This search determines which of 12 films with (100) faces reaches an ionisation energy of 3.025 eV within 0.200 eV. The ionisation energy is obtained with PBE+D4 in CP2K, for one candidate per run. Structural relaxation was performed separately, with PBEsol.

Values of band gap for all candidates are available from earlier calculations and are given in the table.

| candidate | crystal structure | film | band gap (eV) |
|---|---|---|---|
| Ga3In3As5P(100) | – | 12 Å, P at the surface | 0.953 |
| Zn3SeS2(100) | Imm2 | 5.8 Å | 2.275 |
| Cd3Hg2Te5(100) | I-4m2 | 6.9 Å | 1.309 |
| CsSrBr3(100) | Pnma | 4.2 Å | 3.682 |
| Sr4Sb2O(100) | I4/mmm | 4.9 Å | 0.859 |
| MgH2(100) | rutile | 20.1 Å | 3.246 |
| AlGa4As5(100) | I-4 | 18.0 Å | 0.947 |
| GaIn2As2N(100) | Imm2 | 3.8 Å | 1.552 |
| SiO2(100) | Pna2_1 | 5.1 Å | 6.758 |
| CsAg3S2(100) | C2/m | 7.3 Å | 0.979 |
| Ca4P2O(100) | I4/mmm | 8.9 Å | 0.914 |
| Ga2O3(100) | C2/m | 17.9 Å | 2.248 |

For films with (100) faces, earlier results indicate that band gap and ionisation energy mostly rise together: a larger band gap goes with a higher ionisation energy. This relation is used to select candidates.

For Cd3Hg2Te5(100), the first crystal calculated, the ionisation energy comes out as 4.997 eV.

The value is too high. Sr4Sb2O(100), with its smaller band gap of 0.859 eV, is calculated next and yields 2.986 eV.

This is the crystal that was looked for. No further candidates are examined.